Calculations with PBEsol in Quantum ESPRESSO 7.5 are used to find the pressure at which Ti (hcp) attains a density of states near the Fermi level of 0.988 states/eV per atom, to within 0.005 states/eV per atom. Runs can be carried out at 0, 4, 8, 12 and 16 GPa, and at no other setting.

At 0 GPa, the initial run gives 1.064 states/eV per atom.

The value from the first run, made at the end of the available range, is too high. The search accordingly moves to the settings that remain on one side, beginning with 8 GPa, which gives 1.009 states/eV per atom.

The last two runs, joined by a straight line, point to roughly 11.1 GPa. At 12 GPa, the closest setting that can be used, the result is 0.989 states/eV per atom.

The target of 0.988 states/eV per atom is thereby met within the tolerance, and the search ends after three runs.